Which of 8 crystals that contain vanadium has a density of 7.65 g/cm³, within 0.20 g/cm³? Calculations with PBE+U in VASP answer this, one candidate at a time. Each candidate's mean atomic mass is known beforehand, as the following table shows.

\begin{tabular}{lr}
\hline
candidate & mean atomic mass (u) \\
\hline
V2O5 (R-3m) & 25.98 \\
VFeSb (half-Heusler) & 76.18 \\
V2MnCoAs2 (R3m) & 60.93 \\
V2MnCoSb2 (R3m) & 76.55 \\
VO2 (P4\_2/mnm) & 27.65 \\
V2MnCoBi2 (R3m) & 105.62 \\
CaV2O6 (Fm-3m) & 26.44 \\
V2MnCoP2 (R3m) & 46.28 \\
\hline
\end{tabular}

Among crystals that contain vanadium, a higher mean atomic mass has mostly gone together with a higher density in earlier results. The search makes use of this tendency.

The search starts with CaV2O6, and the result is 3.75 g/cm³. The value is below the target, and the next candidate is therefore VFeSb, whose mean atomic mass of 76.18 u is higher. Its result is 7.82 g/cm³. This is the crystal that was sought, and the search ends here.